Selecting from films that contain zinc by ionisation energy

Search over 13 films that contain zinc for an ionisation energy of 6.24 eV, within 0.07 eV. One r2SCAN calculation per candidate, run in the unnamed plane-wave code. Before the calculations, each structure was relaxed using PBEsol. The table lists the band gap of each candidate, taken from earlier calculations.

| candidate | crystal structure | film | band gap (eV) |
|---|---|---|---|
| MgZn2CdS4(11-20) | P3m1 | 3.9 Å | 3.37 |
| MgZn4O5(100) | I-4 | 7.2 Å | 1.72 |
| ScZnAlO4(11-20) | R3m | 6.4 Å | 3.75 |
| ScZnInO4(11-20) | R3m | 8.5 Å | 2.39 |
| Zn4Se3S(11-20) | R3m | 9.8 Å | 2.50 |
| Zn3CdO4(11-20) | P3m1 | 6.6 Å | 1.48 |
| ZnGeO3(11-20) | R-3 | 7.5 Å | 2.55 |
| Mg2Zn3S5(11-20) | R3m | 3.9 Å | 3.63 |
| Mg3ZnO4(11-20) | R-3m | 6.0 Å | 2.01 |
| Zn4CdS5(11-20) | R3m | 7.7 Å | 2.73 |
| MgZn3O4(010) | Cm | 6.5 Å | 2.28 |
| MgZn2CuO4(110) | – | 8 Å, Mg at the surface | 1.36 |
| MgZn4Se4S(11-20) | R3m | 8.0 Å | 2.71 |

Among films that contain zinc, a larger band gap has mostly gone with a higher ionisation energy in earlier results. The search uses this to pick candidates.

1. Starting with Mg3ZnO4(11-20): 4.95 eV.
2. Below target. Next is MgZn2CdS4(11-20), with a larger band gap of 3.37 eV: 6.54 eV.
3. Too high. Zn4CdS5(11-20), whose band gap is 2.73 eV, is smaller in band gap and gives 6.31 eV.

This crystal matches the target within the tolerance, which ends the search after three runs.